### Which thickness of a film with (001) faces brings the electron affinity of MgO (rock salt) to a set value?

For MgO (rock salt), find the thickness of a film with (001) faces that gives an electron affinity of 1.442 eV, to within 0.010 eV. You compute each setting with vdW-DF in SIESTA. For this task, you pick your runs from 4.3, 6.4, 8.5 and 10.6 Å and from nothing else.

The search begins at 4.3 Å, which gives 1.727 eV. The first value is too high, and the setting behind it already lies at the edge of the range. The remaining candidates all lie on one side, and 6.4 Å comes next. It yields 1.606 eV. That step helps but falls short, so you go on to 8.5 Å, which yields 1.490 eV. The value moved toward the target but did not reach it. You continue to 10.6 Å and get 1.439 eV. With this result the search is complete.